Among 9 crystals of space group Imm2 that contain palladium, find one with a volume per atom of 13.937 Å³ (tolerance 0.020 Å³). Calculations: PBEsol in the unnamed code, one candidate per run. Known mean atomic mass of each candidate:

```json
[
  {"candidate": "Pd3Rh5Mo", "mean atomic mass (u)": 103.3},
  {"candidate": "Mn3FeNiPd3", "mean atomic mass (u)": 74.8},
  {"candidate": "KYPdO3", "mean atomic mass (u)": 47.1},
  {"candidate": "TaPd3Rh5", "mean atomic mass (u)": 112.8},
  {"candidate": "Pd3Rh5W", "mean atomic mass (u)": 113.1},
  {"candidate": "CrPd3Rh5", "mean atomic mass (u)": 98.4},
  {"candidate": "PdPtW", "mean atomic mass (u)": 161.8},
  {"candidate": "Al5CoPd3", "mean atomic mass (u)": 57.0},
  {"candidate": "PdRh7Mo", "mean atomic mass (u)": 102.5}
]
```

The choice uses a trend from earlier results for crystals of space group Imm2 that contain palladium: where the mean atomic mass is higher, the volume per atom is mostly larger too. Pd3Rh5W goes first and gives a volume per atom of 13.986 Å³. Too high. A lower mean atomic mass should help, so TaPd3Rh5 (112.8 u) comes next and yields 14.165 Å³. The result of TaPd3Rh5 moved away from the target, so the mean atomic mass is only part of the picture. Since the value is too high, the next candidate is CrPd3Rh5, whose mean atomic mass is lower (98.4 u). Result: 13.598 Å³. A straight line through the last two results puts the target at a mean atomic mass of about 107.0 u. Closest among those left is Pd3Rh5Mo (103.3 u), which gives 13.953 Å³. It matches 13.937 Å³, which ends the search after four runs.